## Finding the share of P replaced by As that gives CaHgP (P-62m) a target formation energy

This section determines the share of P replaced by As for which CaHgP (P-62m) attains a formation energy of -0.60 eV/atom, to within 0.01 eV/atom, using PBE calculations in Quantum ESPRESSO. Runs can be carried out only at 0, 33.3, 66.7 and 100 %, so the answer has to be found among these settings.

The search begins at 0 %, where the result is -0.56 eV/atom. With the first run at an extreme setting and its value too high, all remaining choices lay on one side. Of these, 33.3 % was taken next. Its result was -0.58 eV/atom. The last two runs define a straight line that crosses the target at about 67 %. Of the available settings, 66.7 % is closest, and it yields -0.60 eV/atom. This is within the tolerance, and the search ends here after three runs.